The biaxial strain in the (0001) plane that brings Mo2TeSe2S (P3m1) to a chosen minimum direct gap

The minimum direct gap of Mo2TeSe2S (P3m1) should come to 0.534 eV, within 0.020 eV. The question is which biaxial strain in the (0001) plane achieves this, and HSE03 calculations in VASP 6.6.1 settle it. The atomic positions and cells come from an earlier relaxation with r2SCAN+rVV10. The calculations could be run only at 0, +1, +2 and +3 %.

The search begins at 0 %, which gives 0.878 eV. The first run sat at one end of the range of settings, and its result came out too high. That leaves settings on one side only. The next run, at +2 %, gives 0.644 eV.

The last two runs define a straight line. It hits the target at roughly +2.9 %. At +3 %, the nearest setting, the value is 0.545 eV. It lies within the tolerance of the target. No further run is needed.